Which of 8 films that contain calcium has a density of states near the Fermi level of 0.786 states/eV per atom, within 0.010 states/eV per atom? The density of states near the Fermi level is calculated with PBEsol in VASP 6.6.1, one candidate at a time. The following table lists the mean nearest-neighbour distance for every candidate, taken from earlier calculations.

| candidate | crystal structure | film | mean nearest-neighbour distance (Å) |
|---|---|---|---|
| CaGaN(100) | P4/nmm | 8.8 Å | 2.0042 |
| SrCaN(110) | P2/m | 6.3 Å | 2.3491 |
| Sr3CaCd2P3Br3(110) | – | 9 Å, Cd at the surface | 2.9284 |
| CaCoNiAs2(100) | I-4m2 | 8.0 Å | 2.3942 |
| CaNiAgP2(100) | I-4m2 | 6.1 Å | 2.4400 |
| CaNi2P2(100) | I4/mmm | 3.9 Å | 2.2868 |
| CaCdPb(10-10) | P-62m | 13.3 Å | 3.0621 |
| CaLaCd2(110) | – | 11 Å, Ca at the surface | 3.2163 |

Earlier results for films that contain calcium show that those with a larger mean nearest-neighbour distance mostly have a higher density of states near the Fermi level. This guides the choice among the candidates.

First comes CaCdPb(10-10). Its density of states near the Fermi level is 0.393 states/eV per atom. The result is too low. A crystal with a larger mean nearest-neighbour distance follows, CaLaCd2(110) at 3.2163 Å, and gives 0.783 states/eV per atom. The result lies within the tolerance, so this crystal is the one sought. The search took two runs.